Which of 10 crystals of space group C2/c has a volume per atom of 13.60 Å³, within 0.60 Å³? The volume per atom is calculated with MACE-MPA-0 in MACE, one candidate at a time.

The following table gives the known mean atomic mass of every candidate.

| candidate | mean atomic mass (u) |
|---|---|
| CsGaS2 | 66.7 |
| ZrSi2O6 | 27.0 |
| Li2TiO3 | 18.3 |
| LiMgBO3 | 15.0 |
| NaTaGeO5 | 44.6 |
| Al2AuBi2 | 133.8 |
| Li2ZrO3 | 25.5 |
| Cu2PbO2 | 73.3 |
| Li2HfO3 | 40.1 |
| Sc2AlN3 | 26.5 |

For crystals of space group C2/c, previous results suggest a simple guide: where the mean atomic mass is higher, the volume per atom is mostly larger as well. The candidates are picked with this in mind.

The search starts with Sc2AlN3, which gives 10.54 Å³. That is too low, so the next candidate has a higher mean atomic mass: Li2HfO3, with 40.1 u. It gives 10.15 Å³. The result for Li2HfO3 moved away from the target, against the rule of thumb, so the mean atomic mass is not all that counts. The search continues. Since the result lies below the target, we turn to a crystal with a higher mean atomic mass. This is NaTaGeO5, at 44.6 u, and it gives 13.50 Å³. The search ends with this crystal, after three runs.